We want to find the biaxial strain in its plane at which SiGe5P6 (single layer) has an electron affinity of 4.42 eV, give or take 0.02 eV. The runs use PBE in CP2K. The geometries going into these calculations come from a prior relaxation with PBEsol. The settings available for a run are 0, +1.2, +2.4 and +4.8 %, and nothing in between.

Running at 0 % first, we obtain 4.19 eV.

With the first run at the end of the range already too low, every remaining candidate lies on one side. The workflow picks +2.4 % and obtains 4.41 eV.

The result falls within the tolerance, which completes the search.